For TiSiC2 (P6_3mc) I look for the pressure that brings the volume per atom to 11.03 Å³ within 0.04 Å³. The runs are CHGNet 0.3.0 calculations done in the chgnet package. The available settings are limited to 0, 4, 8 and 12 GPa. No other settings can be run.

The first run, at 12 GPa, gives 10.83 Å³.
I next try 8 GPa, because the current value is too low and pressure lowers the volume per atom. The run gives 11.04 Å³.
The result falls inside the tolerance, and I stop the search at this point.